Which of 11 single layers has an effective electron mass of 1.4 mₑ, within 0.1 mₑ? The effective electron mass is calculated with LDA in GPAW 26.7.0, one candidate at a time. Structural relaxation preceded the calculations and was done with r2SCAN+D3(BJ). Earlier calculations have already determined the minimum direct gap of each candidate. These values are listed here.

| candidate | minimum direct gap (eV) |
|---|---|
| SiP2 | 1.5 |
| WMoSe4 | 1.5 |
| YCl3 | 4.8 |
| CdCl2 | 3.9 |
| Ga4TeSeS2 | 1.3 |
| W2MoSeS5 | 1.7 |
| GaInSe2 | 1.5 |
| Ga4Se3S | 2.1 |
| Sb6Te4Se4S | 1.0 |
| AlSe | 2.4 |
| MoSe2 | 1.5 |

For single layers, earlier results indicate that a larger minimum direct gap mostly goes with a larger effective electron mass. The search uses this relation.

The search begins with MoSe2, and the result is 0.5 mₑ. A candidate with a larger minimum direct gap should bring the value up. The next one is CdCl2, whose minimum direct gap is 3.9 eV, and it gives 1.4 mₑ. The search ends here after two runs: this crystal meets the target.